## Target volume per atom of Co (fcc): scan over strain along [111] under uniaxial stress

The volume per atom of Co (fcc) was to be brought to 10.85 Å³, within 0.01 Å³, by choice of the strain along [111] under uniaxial stress. The runs used MACE-MPA-0 in MACE 0.3.16. No runs were possible between or beyond the listed settings, which were -0.75, 0, +0.75 and +1.5 %.

The first run, at 0 %, gave 10.90 Å³. The result up to this point was too high, and stretching a crystal usually gives it more volume. The search therefore went on with −0.75 %, which gave 10.85 Å³. With this the target was reached within the tolerance. The search took two runs in total.